At which pressure does the lattice parameter a of Cd2Cu2N (P4/mmm) come to 3.8593 Å, within 0.0008 Å? We answer this with r2SCAN calculations in VASP. We can only run the calculation at 0, 1.5, 3 and 6 GPa.

Our first run is at 0 GPa and gives 3.8643 Å.

The value so far is too high. Since pressure usually shortens the lattice parameters, the next setting to try is 3 GPa, which gave 3.8590 Å.

This is close enough to the target of 3.8593 Å, and the search ends after two runs.